### Finding the share of Co replaced by Ru that gives CoSi2 (fluorite) a target density

For CoSi2 (fluorite), the density should come to 5.560 g/cm³, within 0.040 g/cm³. Calculations with MACE-MPA-0 in MACE 0.3.16 determine the share of Co replaced by Ru needed. Calculations are available only at the following settings: 0, 25, 50, 75 and 100 %.

The search begins at 50 %, with a result of 5.406 g/cm³. This is too low, and one run does not show which way to go. A second run at 0 % gives 4.914 g/cm³. From the last two runs, a linear estimate gives about 66 %. The closest available setting, 75 %, yields 5.556 g/cm³. The search is complete, since the result now meets the target of 5.560 g/cm³ within the tolerance. It used three runs.